The question is at which pressure the lattice parameter c of W3Si5Ge (Fmm2) reaches 7.940 Å, within 0.002 Å. Calculations with SevenNet-0 in SevenNet 0.13.0 answer it. Runs are available only at 0, 2.5, 5, 7.5 and 10 GPa.

Starting at 10 GPa, the calculation gives 7.920 Å. The last result was too low. The next setting was chosen on the side indicated by a known effect. That effect is that pressure usually shortens the lattice parameters. With 7.5 GPa, the value is 7.930 Å. From a straight line through the last two runs, the target lies at about 5.0 GPa. At 5 GPa, the nearest setting, the result is 7.939 Å. The target of 7.940 Å is reached within the tolerance. The search ends here after three runs.